Sought among 11 crystals that contain carbon: a mean nearest-neighbour distance of 2.27 Å, within 0.01 Å. Candidates are calculated one at a time with MACE-MPA-0 in MACE 0.3.16. Each candidate with its mean atomic mass, known beforehand:

```json
[
  {"candidate": "ZnAlNi6C2 (P4/mmm)", "mean atomic mass (u)": 46.85},
  {"candidate": "TiWCN (P4/mmm)", "mean atomic mass (u)": 64.43},
  {"candidate": "Zr6C5N (P-31m)", "mean atomic mass (u)": 51.78},
  {"candidate": "Cd2AgCCl (P4/mmm)", "mean atomic mass (u)": 76.03},
  {"candidate": "Hf2Ta3V2C7 (R3m)", "mean atomic mass (u)": 77.56},
  {"candidate": "TaNb2VC4 (R3m)", "mean atomic mass (u)": 58.22},
  {"candidate": "GeC (rock salt)", "mean atomic mass (u)": 42.32},
  {"candidate": "AlCo3C (Pm-3m)", "mean atomic mass (u)": 43.16},
  {"candidate": "SrCN2 (R-3m)", "mean atomic mass (u)": 31.91},
  {"candidate": "Hf2CN (P4/mmm)", "mean atomic mass (u)": 95.75},
  {"candidate": "Ta3NbC4 (P4/mmm)", "mean atomic mass (u)": 85.47}
]
```

Earlier results for crystals that contain carbon show that a higher mean atomic mass mostly goes with a larger mean nearest-neighbour distance. This guides the choice of candidates. Ta3NbC4 first. Its mean nearest-neighbour distance comes out as 2.22 Å. Since the target is undershot, the next candidate is Hf2CN, whose mean atomic mass is higher at 95.75 u, and it returns 2.27 Å. This crystal is the one looked for, and the search ends here.